Selecting iodine-doped crystals that contain selenium by maximum gap near the Fermi level

Which of 12 iodine-doped crystals that contain selenium has a maximum gap near the Fermi level of 0.364 eV, within 0.080 eV? The maximum gap near the Fermi level is calculated with PBEsol in VASP 6.6.1, one candidate at a time. The following values of distance to the site's neighbours come from earlier calculations on the candidates.

| candidate | crystal structure | defect | mean distance to neighbours (Å) |
|---|---|---|---|
| Al2Se3 | Cc | I-doped, cell of 30 atoms | 2.65 |
| Mg2SeS | P-4m2 | I-doped, cell of 32 atoms | 2.95 |
| Cd2SeS | P-4m2 | I-doped, cell of 24 atoms | 2.99 |
| WSeS | – | I-doped, sheet, cell of 36 atoms | 2.79 |
| Zn2SeS | P3m1 | I-doped, cell of 32 atoms | 2.77 |
| BiSbSe3 | – | I-doped, sheet, cell of 35 atoms | 3.19 |
| ZnSe | wurtzite | I-doped, +2% biaxial strain in the (0001) plane, cell of 36 atoms | 2.78 |
| Pb3SeS2 | I4/mmm | I-doped, cell of 30 atoms | 3.27 |
| Na3AsSe3 | P2_13 | I-doped, cell of 28 atoms | 3.03 |
| ZnCdSeS | P3m1 | I-doped, cell of 36 atoms | 2.90 |
| Be3CdSe3S | R3m | I-doped, cell of 32 atoms | 2.65 |
| HfSe2 | – | I-doped, sheet, cell of 36 atoms | 2.97 |

Within iodine-doped crystals that contain selenium, earlier data link a larger distance to the site's neighbours with a smaller maximum gap near the Fermi level in most cases. This guides the choice, and the rule is not applied beyond iodine-doped crystals that contain selenium.

The search begins with I-doped Al2Se3, whose maximum gap near the Fermi level comes out at 1.603 eV.

The next candidate, I-doped HfSe2, has a larger distance to the site's neighbours of 2.97 Å and gives 0.346 eV.

This crystal is the one that was looked for. No further candidates are checked.